Cd5HgS6 (Pm): the share of Cd replaced by Zn is sought at which the density equals 4.85 g/cm³ within 0.02 g/cm³. Runs use MACE-MPA-0+D3(BJ) in MACE. Runs are available only at 0, 20, 60, 80 and 100 %.

First run, at 60 %: 5.05 g/cm³. The value is too high, and one run does not show the direction. A second run at 80 % gives 4.96 g/cm³. The value moved toward the target without reaching it, so the next run goes further, to 100 %. It gives 4.86 g/cm³. This meets the target of 4.85 g/cm³ within tolerance, so no further runs are needed.

All runs described above are listed below in the order performed.

```
share replaced (%),density (g/cm³)
60,5.05
80,4.96
100,4.86
```